Runs with PBE in VASP 6.6.1 determine at which biaxial strain in the (001) plane the strain normal to the plane of Zr2SO3 (Pmm2) comes to -1.3 %, within 0.3 %. Results can be obtained for -2, -1, +1 and +2 %, but not for intermediate or other settings.

A first run at -2 % gives 2.8 %. Because a crystal that is stretched in a plane usually gets thinner across it, a value that is too high points to the next setting, -1 %. It gives 1.4 %.

A straight line through the last two runs reaches the target at about +0.9 %. The nearest available setting, +1 %, gives -1.3 %. This is within tolerance of the target, -1.3 %, and the search ends after three runs.

The runs described above are collected below in the order performed.

```
strain (%)  normal strain (%)
-2                        2.8
-1                        1.4
1                        -1.3
```